A mean nearest-neighbour distance of 2.11 Å, with a tolerance of 0.04 Å, is to be found among 12 crystals of three elements. Each candidate is calculated separately with PBEsol in VASP.

For each candidate, the mean atomic mass is already available:

| candidate | structure | mean atomic mass (u) |
|---|---|---|
| SrCdHg2 | Heusler | 150 |
| Ge3SeS2 | P-3m1 | 60 |
| Ti4MoN5 | P-6m2 | 36 |
| SrCa2Te3 | P-3m1 | 92 |
| Sn2TeSe | P-6m2 | 111 |
| RbAgS | P4/nmm | 75 |
| Cd2Hg5Te7 | R3m | 151 |
| CuAu2Sn3 | P6_3/mcm | 136 |
| ScAl3N4 | Pm | 23 |
| LaMn3Si2 | P6/mmm | 60 |
| Pd3Bi2S2 | R-3m | 114 |
| Zr3Hf2N5 | C2/m | 70 |

For crystals of three elements, earlier results show that a higher mean atomic mass mostly goes with a larger mean nearest-neighbour distance. This was used to guide the choice. The search begins with Zr3Hf2N5. Its mean nearest-neighbour distance comes out as 2.24 Å. Too high a value is obtained, so the search moves to a lower mean atomic mass. Ge3SeS2, at 60 u, gives 2.70 Å. Contrary to the rule of thumb, Ge3SeS2 moved the result away from the target. Mean atomic mass alone does not decide the outcome, and the search goes on. To bring the result down, ScAl3N4 was tried, having a lower mean atomic mass of 23 u. It gives 1.91 Å. The linear estimate based on the last two points gives a mean atomic mass of about 32 u. Among the candidates not yet calculated, Ti4MoN5 is closest at 36 u. It gives 2.11 Å. This crystal is thus the one that was sought, found after four runs.